**Tuning the ionisation energy of Si (diamond) through the thickness of a hydrogen-capped film with (111) faces**

The question was at which thickness of a hydrogen-capped film with (111) faces the ionisation energy of Si (diamond) reached 4.81 eV, within 0.01 eV. We answered it with PW91 calculations in VASP 6.6.1. The available settings were 6.3, 9.4, 12.6 and 15.7 Å. No others could be used.

We started at 12.6 Å. The result was 4.85 eV. The value lay above the target. One run could not tell us which way to move. At 9.4 Å, we got 4.90 eV. That moved away from the target. So the next run was at 15.7 Å, on the other side. It gave 4.81 eV. That met the tolerance. The search was over after three runs.

For reference, every run is listed below in the order it was made.

| thickness (Å) | ionisation energy (eV) |
|---|---|
| 12.6 | 4.85 |
| 9.4 | 4.90 |
| 15.7 | 4.81 |